## The band gap of crystals that contain tantalum and the search for a wanted value

The target is a band gap of 2.1 eV, with a tolerance of 0.1 eV, and the candidates are 10 crystals that contain tantalum. Their band gap is calculated one by one with PBEsol in Quantum ESPRESSO 7.5.

Earlier calculations give the formation energy for each candidate, as shown in the following table.

```
candidate           formation energy (eV/atom)
LaScTa2O8 (C222)                       -3.2139
TaBiO4 (Pmn2_1)                        -2.0996
TaNbH2O6 (R3)                          -2.0506
TaAsSe2O2 (Cmmm)                       -1.0236
Ta2SbAsO8 (P1)                         -2.1796
TiTaAl4 (Amm2)                         -0.3446
LiTaTe2 (P6_3/mmc)                     -0.5549
Ta2O5 (Pmm2)                           -2.8614
TaRhO4 (I4_1md)                        -2.0236
Na2TaNbO6 (Pm)                         -2.6288
```

The choice was guided by a trend seen in earlier results for crystals that contain tantalum, namely that a higher formation energy mostly comes with a smaller band gap. As a starting point, TaRhO4 is calculated, giving a band gap of 1.0 eV. The value falls short of the target, and the search therefore moves to a lower formation energy. For Ta2O5, with a formation energy of -2.8614 eV/atom, the result is 2.0 eV. Since this lies within the tolerance, the crystal in question is the one sought, and the search stops after two runs.